Among 12 crystals that contain lead, we look for one whose formation energy is -1.46 eV/atom, to within 0.08 eV/atom. Each candidate is calculated in turn with SevenNet-l3i5, using SevenNet 0.13.0.

The table below gives the mean atomic mass of each candidate, which is known beforehand.

| candidate | structure | mean atomic mass (u) |
|---|---|---|
| CdPb2Te3 | P-3m1 | 152 |
| BaCa2PbO | P4/mmm | 88 |
| TiSnPb2O6 | P4/mmm | 68 |
| Zr2GePbO6 | P4/mmm | 56 |
| BaRu2PbO6 | P4/mmm | 64 |
| BaZr2PbO6 | Cm | 62 |
| RbPbBr3 | cubic perovskite | 106 |
| Ba2TiPbO6 | Fm-3m | 63 |
| PbS2 | I4/mcm | 90 |
| CdFeCoPb | P4mm | 109 |
| AlPb2BiO6 | Fm-3m | 75 |
| SnPbSO2 | Amm2 | 78 |

Among crystals that contain lead, a higher mean atomic mass has mostly gone together with a higher formation energy in earlier results, and the search makes use of this. Starting with Ba2TiPbO6, we find a formation energy of -2.39 eV/atom. Too low. Following the rule of thumb, we choose PbS2, whose mean atomic mass of 90 u is higher, and find -0.30 eV/atom. Joining the last two results by a straight line, we expect the target at a mean atomic mass of about 75 u. Among those left, AlPb2BiO6 (75 u) is nearest and gives -1.39 eV/atom. This crystal satisfies the search, which ends here after three runs.